The biaxial strain in the (0001) plane required for the volume per atom of MnNiGe (P6_3/mmc) to reach 12.315 Å³, within a tolerance of 0.030 Å³, is located by a series of PBE runs in VASP. Calculations were restricted to -3, -2, -1 and 0 %.

The first run, at 0 %, gives 12.667 Å³. Because stretching a crystal usually gives it more volume and the current value was too high, -2 % was chosen for the next run, giving 12.302 Å³. The tolerance is therefore satisfied, and the search was completed after two runs.